A minimum direct gap of 1.4 eV, within 0.2 eV, is the target. The 11 candidates are crystals of four elements, and each is calculated individually with r2SCAN in VASP 6.6.1. Earlier calculations give the mean nearest-neighbour distance of every candidate. These values are collected in the table below.

```
candidate	structure	mean nearest-neighbour distance (Å)
BaHfP2O8	P-3m1	1.6853
Cd4Te2SeS	R3m	2.6782
Ba2HfGeO6	P4/mmm	2.1381
MgZrTiO5	Amm2	1.9617
Ba2ScTaO6	Amm2	2.1525
Sr2CuAuO4	C2/m	2.0940
Ca2AlBiO6	Fm-3m	2.0718
InBSbAs	R3m	2.2798
Ba2SbPO6	Fm-3m	2.0359
Ba2ScNbS6	Fm-3m	2.6510
Mg2SiH2O5	Imm2	1.4604
```

For crystals of four elements, earlier results link mean nearest-neighbour distance and minimum direct gap. Those with a larger mean nearest-neighbour distance mostly have a smaller minimum direct gap. This relation guides the choice.

1. The first calculation is for InBSbAs. It yields a minimum direct gap of 0.3 eV.
2. Since the result is too low, Ca2AlBiO6 is chosen next for its smaller mean nearest-neighbour distance of 2.0718 Å. It yields 1.3 eV.

With this result, the target of 1.4 eV is met within the tolerance. The crystal sought has thus been found.